Using VASP 6.6.1 with PBEsol, we calculate the maximum zone-centre phonon frequency without LO shift of 11 crystals that contain strontium, one at a time, looking for a value of 1966 cm⁻¹ within 70 cm⁻¹.

We already know the mean atomic mass of all the candidates. The values are listed below.

| candidate | mean atomic mass (u) |
|---|---|
| SrSiAs2 (I-42d) | 66.39 |
| SrAgO2 (P4/mmm) | 56.87 |
| Sr2SiCN4 (C2/m) | 33.92 |
| SrSe2 (I4/mcm) | 81.85 |
| Sr2SiGeO6 (Fm-3m) | 37.19 |
| SrPH (R3m) | 39.87 |
| SrCl2 (Pnnm) | 52.84 |
| BaSrBi (Imm2) | 144.64 |
| SrBrCl (Cmmm) | 67.66 |
| K2SrSb2O7 (I4/mmm) | 43.44 |
| Sr2I2O (Cmmm) | 89.01 |

To guide the choice, we rely on earlier results for crystals that contain strontium: where the mean atomic mass is higher, the maximum zone-centre phonon frequency without LO shift is mostly lower.

The search begins with SrCl2, for which the result is 230 cm⁻¹. Too low. A lower mean atomic mass should help, so Sr2SiCN4 is next, with a mean atomic mass of 33.92 u. It gives 2010 cm⁻¹. Sr2SiCN4 gives 2010 cm⁻¹, which meets the target of 1966 cm⁻¹. That completes the search after two runs.